We look for the pressure at which the mean nearest-neighbour distance of CsO2 (I4/mmm) reaches 1.8437 Å within 0.0030 Å, and answer this with MACE-MPA-0 calculations in MACE. The available settings are 0, 2, 4 and 6 GPa, and no others.

Our first run uses 0 GPa and returns 1.8756 Å. The current result is too high. It is known that pressure usually brings the atoms closer together. The search accordingly steps to 4 GPa, where the value becomes 1.8252 Å. From a linear estimate through the last two runs, the target lies at about 2.5 GPa. The closest setting we can use is 2 GPa, which gives 1.8449 Å. This lies within the tolerance of the target, so the search ends.